## Adjustment of the biaxial strain in the (001) plane to reach a chosen volume per atom for TiMoS4 (P2/m)

For TiMoS4 (P2/m), we look for the biaxial strain in the (001) plane giving a volume per atom of 18.06 Å³, accepting results within 0.04 Å³. The calculations use PBE+D3(BJ) in VASP. Only the settings 0, +1, +2 and +3 % are available for runs in this workflow.

Starting at +3 % gives a value of 18.64 Å³. Because stretching a crystal usually gives it more volume and the current value is too high, the workflow selects +1 % as the next setting. It returns 18.08 Å³. This meets the target of 18.06 Å³ within the tolerance, which concludes the search.